# A search over biaxial strain in its plane for a chosen electron affinity of MoO3 (single layer)

The aim was to find the biaxial strain in its plane at which the electron affinity of MoO3 (single layer) reached 6.103 eV, within 0.020 eV. This was done with HSE06@PBE calculations in GPAW 26.7.0. Relaxation of the crystal structures had been carried out beforehand with r2SCAN. Runs were possible at -2, -1, 0, +1 and +2 % and at no intermediate or further settings.

The search began at -2 %, which gave 6.342 eV. Since the first run was at the limit of the range and gave too high a value, every remaining candidate lay on one side of it. The following run used -1 % and returned 6.220 eV.

Drawing a straight line through the last two results placed the target near 0.0 %. The closest setting available was 0 %, and it gave 6.116 eV. The result lay within the tolerance of the target, so the search for 6.103 eV was complete after three runs.